# Matching a target surface energy within a set of films that contain calcium

Suppose we need a crystal with a surface energy of 0.595 J/m², within 0.040 J/m², and we have 10 films that contain calcium to choose from. The surface energy is calculated with SevenNet-0 in SevenNet, one candidate at a time. The mean nearest-neighbour distance of each candidate is already known from earlier calculations, and the table below lists it.

| candidate | crystal structure | film | mean nearest-neighbour distance (Å) |
|---|---|---|---|
| CaSe(001) | rock salt | 14.7 Å | 2.95 |
| SrCa3(111) | Cu3Au type | 12.9 Å | 3.90 |
| CaTiBePb2(100) | P4/nmm | 4.5 Å | 2.68 |
| Ca2CuO3(100) | Immm | 4.8 Å | 2.01 |
| SrCa4O5(010) | C2/m | 6.8 Å | 2.25 |
| CaZn2Sb2(10-11) | P-3m1 | 13.8 Å | 2.78 |
| SrCaPBr(110) | P4/mmm | 9.2 Å | 2.97 |
| CaCN2(11-20) | R-3m | 3.7 Å | 1.50 |
| Ca2PbF6(10-10) | P-3m1 | 3.5 Å | 2.25 |
| CaZn2Si2(100) | Imm2 | 8.2 Å | 2.60 |

Earlier results for films that contain calcium show that those with a larger mean nearest-neighbour distance mostly have a lower surface energy, and we can use this to guide our choice. To get started, we calculate SrCaPBr(110) and obtain 0.298 J/m². This is too low, so we next try a crystal with a smaller mean nearest-neighbour distance: CaTiBePb2(100), whose mean nearest-neighbour distance is 2.68 Å. It gives 0.592 J/m². This crystal therefore meets the target of 0.595 J/m² within the tolerance, and the search stops after two runs.